## Which of the crystals of three elements has the wanted refractive index

The target is a refractive index of 1.9, within 0.1, among 9 crystals of three elements. Each candidate's refractive index is calculated in turn with r2SCAN in the unnamed plane-wave code. Earlier calculations already give the minimum direct gap of every candidate. They are listed below.

| candidate | structure | minimum direct gap (eV) |
|---|---|---|
| ThSO | P4/nmm | 1.53 |
| Mg4BeSe5 | I-4 | 3.46 |
| Ga2TeS2 | I4_1md | 2.60 |
| Zr2N2O | I4/mmm | 2.39 |
| In2Ge2O7 | C2/m | 2.75 |
| BeCd4Se5 | I-4 | 1.49 |
| Li2SiO3 | Cmc2_1 | 6.37 |
| Ca3PbF8 | Pm-3m | 6.09 |
| Ba3Ta2O8 | R-3m | 5.28 |

Among crystals of three elements, a larger minimum direct gap has mostly gone with a lower refractive index in earlier results. That guided the choice here.

First candidate: Ga2TeS2, giving 2.4. Too high. I moved to a larger minimum direct gap with Ba3Ta2O8 (5.28 eV), which gives 1.9. This crystal is the one being sought, so the search ends after two runs.